Question: at which biaxial strain in the (0001) plane does the mean nearest-neighbour distance of Al3As2P (P3m1) reach 2.4162 Å, within 0.0008 Å? Calculations with PBEsol in Quantum ESPRESSO 7.5 answer it. Runs are possible only at the following settings: -0.5, 0, +0.5 and +1 %.

Starting at +1 %, the result is 2.4218 Å. So far the value is too high, and stretching a crystal usually moves its atoms apart. Hence the next run uses 0 %. Result: 2.4113 Å. The last two runs give a linear estimate of about +0.47 %. At +0.5 %, the nearest available setting, the result is 2.4165 Å. This matches the target of 2.4162 Å within the tolerance, so the search ends after three runs.